Finding a crystal with a set minimum direct gap among crystals of space group R-3m

Among 11 crystals of space group R-3m, one with a minimum direct gap of 4.6 eV is sought. The tolerance is 0.2 eV. Candidates are calculated one after another with HSE06@PBE in GPAW. A prior relaxation with PBE provided the structures for these calculations.

For every candidate, the mean atomic mass is already known. It is given in the table below.

| candidate | mean atomic mass (u) |
|---|---|
| LiInF4 | 32.96 |
| Cs4NbInBr12 | 94.35 |
| LiAlO2 | 16.48 |
| Cs4ZrSnI12 | 125.80 |
| SrPbF4 | 61.80 |
| NaBiTe2 | 121.79 |
| B6As | 19.97 |
| KLi6BiO6 | 27.55 |
| Cs2BrF | 91.18 |
| AlIn3Cd2O8 | 51.73 |
| BaCdCl2F2 | 59.77 |

Within crystals of space group R-3m, the minimum direct gap is mostly smaller where the mean atomic mass is higher. This rule from earlier results directs the search.

1. A first calculation for Cs4NbInBr12 yields a minimum direct gap of 2.0 eV.
2. Too low a value calls for a lower mean atomic mass. The next candidate is AlIn3Cd2O8, at 51.73 u. The result is 2.5 eV.
3. This is below the target. The next crystal is LiAlO2, whose mean atomic mass of 16.48 u is lower. It gives 8.0 eV.
4. By a straight line through the last two points, the target lies near a mean atomic mass of 38.27 u. Of the candidates left, LiInF4 is closest, with 32.96 u. It yields 6.3 eV.

The search ends without a match. The results so far place the wanted mean atomic mass between 32.96 u and 51.73 u. None of the untried candidates has a mean atomic mass in that range. The closest result is that of LiInF4, at 6.3 eV. The search used four runs in total.